The question is which of 13 crystals of space group Cmmm has a Debye temperature of 449 K, within 10 K. I calculated candidates one at a time using PET-OMat-S in UPET 0.3.1.

For each candidate, the volume per atom from earlier calculations is as follows.

```
candidate    volume per atom (Å³)
MoTe2O9                    14.980
Al6NiCu2Ru3                13.233
LiY2MgNi                   23.109
HfNbO4                     12.564
TiNbMo2                    16.457
MnIr5                      14.131
Hf4CN                      15.921
GdCoNi4                    13.707
NbW2MoSi8                  13.917
TiNbMn2O8                  11.012
Ti2AlGa                    15.976
Mn3Co2RuGe6                14.992
NbW5                       16.468
```

The choice follows a trend seen earlier among crystals of space group Cmmm, where a larger volume per atom mostly goes with a lower Debye temperature. I began with Al6NiCu2Ru3 and got 512 K. To bring the value down I chose MoTe2O9, with a larger volume per atom (14.980 Å³). It gives 627 K. The result for MoTe2O9 moved away from the target, against the rule of thumb, so volume per atom is not all that counts. I continued the search. Since the result is above the target, I picked NbW5, with a larger volume per atom of 16.468 Å³. Its result is 344 K. From a linear estimate over the last two runs, the volume per atom should be about 15.916 Å³. The closest remaining candidate is Hf4CN at 15.921 Å³, which gives 360 K. That is too low, so next is a crystal with a smaller volume per atom: Mn3Co2RuGe6, with 14.992 Å³. It gives 450 K. This crystal is the match, and the search is finished after five runs.